**Tuning the Fermi velocity of FeCoAgPb (F-43m) by pressure**

To find the pressure at which the Fermi velocity of FeCoAgPb (F-43m) comes to 3.172 ×10⁵ m/s within 0.050 ×10⁵ m/s, we ran PBEsol calculations in GPAW 26.7.0. Before these calculations, all structures had already been relaxed with PBE. Runs were only possible at 0, 3, 6 and 12 GPa.

At 0 GPa, the first calculation gave 2.945 ×10⁵ m/s. After the first run at the end of the range gave too low a value, the only settings left were on one side of it. We ran 6 GPa next. The result was 3.440 ×10⁵ m/s. A linear estimate from the last two runs gave about 2.8 GPa. At 3 GPa, the nearest available setting, the result was 3.151 ×10⁵ m/s. This was within the tolerance, so the search ended after three runs.